**Finding the pressure that gives ZnSe (zinc blende) the wanted linear thermal expansion coefficient at 300 K**

At which pressure does the linear thermal expansion coefficient at 300 K of ZnSe (zinc blende) reach 4.89 ×10⁻⁶/K, within 0.10 ×10⁻⁶/K? To answer this, we ran PET-OMAD-S calculations in UPET 0.3.1. Runs exist for 0, 1, 2 and 3 GPa and for no other settings.

Starting at 0 GPa, we get 6.92 ×10⁻⁶/K. An extreme setting was tried first. The value there is too high. Only one direction is left open. Setting 2 GPa is run next. It yields 5.85 ×10⁻⁶/K. A linear estimate from the last two runs points to about 3.8 GPa. We use 3 GPa, the closest setting available, and get 4.86 ×10⁻⁶/K. It is within the tolerance, so the search is done after three runs.